I searched 10 crystals that contain gallium for an estimated Vickers hardness of 5.11 GPa within 0.10 GPa. The estimated Vickers hardness of each candidate was computed individually with PET-OMat-S in UPET. Earlier calculations give the bulk modulus for every candidate, as shown below.

```
candidate            bulk modulus (GPa)
Ga3In5Sb8 (I-4m2)                  38.1
Al4Ga2Sb3As3 (Pm)                  53.7
Ga3In3SbP5 (Pm)                    59.0
Al3Ga2As3P2 (Cm)                   69.3
GaIn2Sb3 (I-4m2)                   37.1
Al3GaIn2Sb2As4 (Cm)                52.9
AlGa3In2P6 (Pm)                    69.8
AlGa3InAs5 (R3m)                   57.7
AlGa6SbAs6 (Cm)                    56.7
Ga5B2N7 (R3m)                     197.5
```

Earlier results show a tendency among crystals that contain gallium: a higher bulk modulus mostly goes with a higher estimated Vickers hardness. This served as a guide for the choice.

A first calculation for Al3Ga2As3P2 gave 6.34 GPa. The value was too high. GaIn2Sb3 has a lower bulk modulus (37.1 GPa) and gave 2.93 GPa. From the last two results, a linear estimate pointed to a bulk modulus of about 57.7 GPa. Among the remaining candidates, AlGa3InAs5 was closest, with 57.7 GPa, and its result was 5.16 GPa. Its value matches the target of 5.11 GPa within the tolerance, so this is the crystal I was looking for.